### Screening films that contain silicon for a specified ionisation energy

Which of 11 films that contain silicon has an ionisation energy of 5.61 eV, within 0.10 eV? To find out, the ionisation energy was calculated for one candidate after another with r2SCAN in the unnamed plane-wave code. The following table shows the band gap of each candidate, which was obtained in earlier calculations.

<table>
<tr><th>candidate</th><th>crystal structure</th><th>film</th><th>band gap (eV)</th></tr>
<tr><td>Si2GeSn(11-20)</td><td>P3m1</td><td>4.0 Å, H-capped</td><td>2.8</td></tr>
<tr><td>Si2SO3(100)</td><td>–</td><td>8 Å, S at the surface</td><td>1.1</td></tr>
<tr><td>SiS2(110)</td><td>I-42d</td><td>11.7 Å</td><td>2.8</td></tr>
<tr><td>SiO2(110)</td><td>rutile</td><td>12.0 Å</td><td>4.9</td></tr>
<tr><td>MgSiO3(11-20)</td><td>R-3</td><td>9.4 Å</td><td>4.4</td></tr>
<tr><td>Si3SnH(100)</td><td>–</td><td>13 Å, H-capped, H at the surface</td><td>1.1</td></tr>
<tr><td>Si2Sn(101)</td><td>I4_1/amd</td><td>12.0 Å, H-capped</td><td>0.8</td></tr>
<tr><td>SnGeSiC(11-20)</td><td>R3m</td><td>3.8 Å</td><td>1.1</td></tr>
<tr><td>Al8SiSnC4(11-20)</td><td>–</td><td>7 Å, Sn at the surface</td><td>0.3</td></tr>
<tr><td>Si2Ge3Sn(11-20)</td><td>P3m1</td><td>4.0 Å, H-capped</td><td>2.3</td></tr>
<tr><td>Si2N2O(110)</td><td>Cmc2_1</td><td>14.1 Å</td><td>4.3</td></tr>
</table>

Earlier results for films that contain silicon show that those with a larger band gap mostly have a higher ionisation energy, and this was used to guide the choice of candidates.

First, Si3SnH(100) was calculated, and the result is 4.76 eV.

As this is too low, a crystal with a larger band gap was needed, and Si2Ge3Sn(11-20), at 2.3 eV, gives 5.12 eV.

A linear estimate based on the last two results suggests a band gap of about 3.9 eV. Of the remaining crystals, Si2N2O(110) (4.3 eV) lies nearest to this, and its result is 6.92 eV.

The value is above the target, so the next candidate has a smaller band gap. This is Si2GeSn(11-20) (2.8 eV), which gives 5.58 eV.

This is close enough to 5.61 eV to meet the tolerance, so this crystal is the one that was wanted.